The task is to find, among 13 crystals that contain zirconium, a crystal whose bulk modulus is 278.0 GPa to within 6.0 GPa. Each candidate is calculated in turn with MACE-MPA-0, using MACE. For every candidate the volume per atom is known from earlier calculations, and the table below summarises these values.

```
candidate    structure  volume per atom (Å³)
ZrHfNbN3          Imm2                 11.67
ZrTaNb5N7           Cm                 11.30
Zr3Al3Cu2Pt      P-62m                 17.27
ZrHfTiN3          C2/c                 11.27
ZrTa6SiC4        P-6m2                 13.53
ZrWSi             Ima2                 16.49
ZrAlSiC         P4/mmm                 15.76
ZrHf2TiC2N2     P4/mmm                 11.69
Zr4AlC3       P6_3/mmc                 15.27
ZrHf3Si2C2          Pm                 14.33
Zr3HfSi2C2          Pm                 14.57
BaZrAl8           C2/m                 20.76
ZrTa8AlC6        P-6m2                 13.11
```

Earlier results for crystals that contain zirconium show that those with a larger volume per atom mostly have a lower bulk modulus, and we use this to guide the choice of candidates.

1. The calculation for ZrTa8AlC6, our first candidate, yields 254.6 GPa.
2. Too low. A crystal with a smaller volume per atom should bring us closer, so we try ZrHf2TiC2N2 with 11.69 Å³, which gives 274.7 GPa.

This crystal is therefore the one we were looking for, and the search ends here.